Using r2SCAN in VASP, we calculated the minimum direct gap for one candidate at a time in order to find which of 9 crystals that contain tungsten reaches 0.90 eV within 0.02 eV. Structural relaxation had been performed separately, using rev-vdW-DF2, before the properties were calculated.

The mean atomic mass, which is already known for every candidate, is listed below.

```
candidate,structure,mean atomic mass (u)
W2Te3Se,P3m1,138.2
W3MoSe3S5,P3m1,87.1
W2TeS3,P3m1,98.6
W3MoTeSe7,P3m1,110.7
W2Mo2Te7Se,Pm,127.6
WMoS4,P-6m2,68.0
W4Te7S,Cm,138.4
WMoTe2SeS,P3m1,107.7
WMoSe4,P-6m2,99.3
```

In previous work on crystals that contain tungsten, crystals with a higher mean atomic mass were found for the most part to have a smaller minimum direct gap. This observation informed the order in which candidates were examined.

For the first candidate, W2Mo2Te7Se, the calculation gave 0.93 eV. To lower the value, a candidate with a higher mean atomic mass was selected. W2Te3Se, with 138.2 u, gave 0.93 eV. Since the value was too high, W4Te7S was calculated next, its mean atomic mass of 138.4 u being higher. The result was 0.88 eV. The target is met by W4Te7S, with a value of 0.88 eV, after three runs.